The question is which of 13 crystals of space group R3m that contain phosphorus has a maximum zone-centre phonon frequency without LO shift of 444 cm⁻¹, within 4 cm⁻¹. The maximum zone-centre phonon frequency without LO shift is calculated for one candidate at a time with PBE in VASP.

Listed below is the bulk modulus of every candidate, as obtained in earlier calculations.

| candidate | bulk modulus (GPa) |
|---|---|
| Al2In3As4P | 57.1 |
| AlGaSbP | 60.5 |
| In2AsP | 53.5 |
| Al4GaAs4P | 68.9 |
| Al5AsP4 | 79.4 |
| Mg2PCl | 26.9 |
| Al5As2P3 | 76.2 |
| HfZnP2 | 62.8 |
| Al5As3P2 | 73.1 |
| GaCuPCl | 54.3 |
| In4AsP2N | 62.3 |
| GaBSbP | 82.4 |
| Al4As3P | 70.9 |

The choice draws on earlier results for crystals of space group R3m that contain phosphorus: those with a higher bulk modulus mostly show a higher maximum zone-centre phonon frequency without LO shift. The first candidate is Al2In3As4P, with a maximum zone-centre phonon frequency without LO shift of 361 cm⁻¹. Too low. Next comes Al4As3P, whose bulk modulus is higher, at 70.9 GPa, and its result is 424 cm⁻¹. From a linear estimate through the last two results, the target lies near a bulk modulus of 75.3 GPa. The closest remaining candidate is Al5As2P3, at 76.2 GPa, which gives 446 cm⁻¹. This crystal is the one the search was looking for, found after three runs.